In search of the right share of Nb replaced by Hf: the density of states near the Fermi level of Nb3B2 (P4/mbm)

Calculations with HSE06, performed in the unnamed code, are used to locate the share of Nb replaced by Hf at which Nb3B2 (P4/mbm) has a density of states near the Fermi level of 0.251 states/eV per atom, within 0.020 states/eV per atom. Within this study, a crystal can be computed at 0, 16.7, 50, 83.3 and 100 % only.

At 100 %, the starting point, the calculation returns 0.676 states/eV per atom. With the extreme setting of the first run giving too high a result, every remaining candidate lay on a single side of it. Of these, 83.3 % was tried next, and the calculation returned 0.590 states/eV per atom. The two latest results, joined by a straight line, suggest about 17 %. At 16.7 %, the closest available value, the calculation gives 0.332 states/eV per atom. The last step went the right way but not far enough, so the next run is at 0 %, further on. It gives 0.240 states/eV per atom. That is close enough to the target of 0.251 states/eV per atom, so the search stops after four runs.